At what biaxial strain in the (0001) plane does the band gap of HfS2 (CdI2 type) come to 0.81 eV, within 0.01 eV? I answered this with PW91 calculations in FLEUR. The crystal structures had already been relaxed with PBE+D3(BJ) before these calculations were done. The calculations were limited to the settings -0.8, 0, +0.8 and +1.6 %. Any answer therefore refers to one of these values rather than to a point in between.

I started at +0.8 %, which gives 0.87 eV.
Since this is too high and a single run gives no direction, a second run followed at −0.8 %, giving 0.78 eV.
The last two runs, joined by a straight line, point to about −0.27 %. At 0 %, the closest setting to that, the value is 0.83 eV.
None of the available settings met the tolerance. The target, 0.81 eV, lies between the results for −0.8 % and 0 %, two neighbouring settings, and 0 % comes closest with 0.83 eV. Drawing a straight line between the two results gives an estimate of about −0.32 % for the target.